## Dependence of the mean nearest-neighbour distance of AlPbH2O2F3 (P-1) on biaxial strain in the (001) plane, with a search for a set value

Calculations with PBE in Quantum ESPRESSO 7.5 serve to establish the biaxial strain in the (001) plane at which AlPbH2O2F3 (P-1) attains a mean nearest-neighbour distance of 1.5127 Å, within 0.0020 Å. The available runs are restricted to the settings -2.4, -1.2, 0, +1.2 and +2.4 %.

The search starts at 0 %, where the result is 1.4911 Å. The last value was too low. Because stretching a crystal usually moves its atoms apart, the search continued at +1.2 %, where the value is 1.5015 Å. Drawing a straight line through the two most recent results gives about +2.5 % for the target. The run at +2.4 %, the nearest available setting, gives 1.5127 Å. This meets the target within the tolerance, and the search is concluded.